For Cd4TeS3 (P-43m), I searched for the strain along [111] under uniaxial stress that gives a volume per atom of 26.711 Å³ within 0.010 Å³, using calculations with LDA in CP2K 2026.2. The settings available to me were 0, +0.8, +1.6 and +2.4 %, and no others.

For a starting point I chose +1.6 %. This gave 26.632 Å³.

Because stretching a crystal usually gives it more volume, and my value was too low, I tried +2.4 % next and obtained 26.708 Å³. Since this lies within the tolerance, I took it as the final result and stopped.